On the strain along [0001] under uniaxial stress required for a given band gap of Ga2TeSe (P-3m1)

At which strain along [0001] under uniaxial stress does the band gap of Ga2TeSe (P-3m1) come to 0.67 eV, within 0.01 eV? Calculations with r2SCAN+D4, carried out in VASP, are used to answer this. A run may be performed at each of the settings -3.6, -2.4, -1.2 and 0 %, but at no other setting.

Starting at -2.4 %, the calculation gives 0.78 eV.
This exceeds the target. To learn which way to go, a second run is made at -1.2 %, which gives 0.86 eV.
A straight line through the last two runs reaches the target at about -4.1 %. The nearest available setting is -3.6 %, which gives 0.67 eV.
The result agrees with the target of 0.67 eV within the tolerance, so the search is complete after three runs.